Among 10 films with (10-11) faces that contain oxygen, one is sought whose band gap equals 2.864 eV within 0.100 eV. Each candidate is calculated in turn with r2SCAN in the unnamed plane-wave code. The table below lists the mean nearest-neighbour distance of each candidate, taken from earlier calculations.

| candidate | crystal structure | film | mean nearest-neighbour distance (Å) |
|---|---|---|---|
| TiZnO3(10-11) | R-3 | 4.2 Å | 1.8814 |
| ZnGeO3(10-11) | R-3 | 4.1 Å | 1.8809 |
| CaSnO3(10-11) | R-3 | 13.6 Å | 2.0738 |
| Zr2Ge4SeO11(10-11) | – | 12 Å, Se at the surface | 1.8980 |
| TiNiO3(10-11) | R-3 | 8.4 Å | 1.8558 |
| Zr13Sn2O10(10-11) | – | 12 Å, Sn at the surface | 2.1794 |
| Ti8Ag2O5(10-11) | – | 11 Å, Ag at the surface | 2.0930 |
| MgGeO3(10-11) | R-3 | 16.4 Å | 1.8694 |
| Zr2Ge4SO11(10-11) | – | 12 Å, S at the surface | 1.8907 |
| ZrO(10-11) | P-62m | 5.2 Å | 2.0984 |

Earlier results for films with (10-11) faces that contain oxygen show that those with a larger mean nearest-neighbour distance mostly have a smaller band gap. This guides the choice of candidates.

The first candidate is CaSnO3(10-11), whose band gap comes out as 2.724 eV.

This is too low, so the next candidate should have a smaller mean nearest-neighbour distance: Zr2Ge4SeO11(10-11), with 1.8980 Å. It gives 2.678 eV.

The value for Zr2Ge4SeO11(10-11) runs against the expected trend and lies further from the target. Other factors besides the mean nearest-neighbour distance play a part, and the search continues. Since the result is below the target, a crystal with a smaller mean nearest-neighbour distance is chosen next. This is TiZnO3(10-11), whose mean nearest-neighbour distance is 1.8814 Å, and its result is 3.354 eV.

Since the result is above the target, a crystal with a larger mean nearest-neighbour distance is chosen next. This is Zr2Ge4SO11(10-11), whose mean nearest-neighbour distance is 1.8907 Å, and its result is 2.934 eV.

The target is reached with Zr2Ge4SO11(10-11), at 2.934 eV. In total, four runs were needed.